Among 14 crystals that contain fluorine, we look for a crystal whose minimum direct gap equals 2.3 eV within 0.2 eV. Each candidate is calculated in turn with HSE06@PBE in GPAW 26.7.0. A relaxation with PBE provides the crystal structures used here. The table collects the mean atomic mass of the candidates, which we know before starting.

```
candidate	structure	mean atomic mass (u)
Mg3CdF8	Pm-3m	28.1
Mg3PbF8	Cmmm	36.0
Na3Ag2F5	Immm	38.0
Cs4AgF5	C2/m	73.5
KAlF4	I-4m2	23.7
PtF4	Fdd2	54.2
SnF2	fluorite	52.2
Cs2GaTlBr3F3	R3m	83.7
MgAgF3	cubic perovskite	37.8
RbF	zinc blende	52.2
RbZnF3	cubic perovskite	41.6
RbKZn2F6	Fm-3m	36.9
MgF2	rutile	20.8
BaCaF4	P4/mmm	42.2
```

We rely on earlier results for crystals that contain fluorine, in which a higher mean atomic mass mostly accompanies a smaller minimum direct gap, to select among the candidates.

1. We start with Mg3PbF8, whose minimum direct gap comes out at 5.0 eV.
2. Since the result is too high, the next candidate has a higher mean atomic mass. For SnF2 (52.2 u), we obtain 4.6 eV.
3. Being above the target, this points to a crystal with a higher mean atomic mass, and Cs4AgF5, at 73.5 u, yields 5.2 eV.
4. Here Cs4AgF5 breaks the expected trend, ending further from the target, and mean atomic mass therefore cannot decide alone. The search continues. Being above the target, this points to a crystal with a higher mean atomic mass, and Cs2GaTlBr3F3, at 83.7 u, yields 2.4 eV.

This crystal is the one sought, and the search ends.